## Searching crystals that contain tungsten for a target density of states near the Fermi level

This section searches 15 crystals that contain tungsten for a density of states near the Fermi level of 0.423 states/eV per atom, with a tolerance of 0.010 states/eV per atom. Each candidate is calculated in turn with HSE06 using the unnamed plane-wave code. Structural relaxation preceded these calculations and was performed with r2SCAN.

The mean atomic mass of each candidate is already known and is listed below.

| candidate | mean atomic mass (u) |
|---|---|
| TaWMo2N4 (Pmm2) | 77 |
| Ti2NbWSi4 (Pmm2) | 61 |
| Ta2WMoC4 (Pmm2) | 86 |
| PtIrWMo (Pmmm) | 167 |
| Rh2W (Cmcm) | 130 |
| Zr2WSi2 (P4/mbm) | 84 |
| ScWO4 (Cmmm) | 49 |
| V3WSi2C2 (P3m1) | 52 |
| Zr2WN3 (P-3m1) | 68 |
| WSiGe (F222) | 95 |
| VWSiC (Pmm2) | 69 |
| WMo8 (I4/mmm) | 106 |
| Ta5RuW4 (P4/mmm) | 174 |
| WMo2 (P4/mmm) | 125 |
| Ta4W (I4/m) | 182 |

Among crystals that contain tungsten, a higher mean atomic mass mostly goes with a higher density of states near the Fermi level, according to earlier results. The search makes use of this. The calculation for Zr2WN3, taken first, yields 0.387 states/eV per atom. Too low a value calls for a higher mean atomic mass, so TaWMo2N4 (77 u) follows. It gives 0.388 states/eV per atom. This result is too low, so the next candidate has a higher mean atomic mass: Ta2WMoC4, with 86 u. It gives 0.372 states/eV per atom. The calculation for Ta2WMoC4 did not bring the result closer to the target, which shows that factors other than the mean atomic mass play a part. The search goes on. Because the result is too low, WMo8 is calculated next. Its mean atomic mass of 106 u is higher, and it yields 0.427 states/eV per atom. This crystal fulfils the condition, which concludes the search.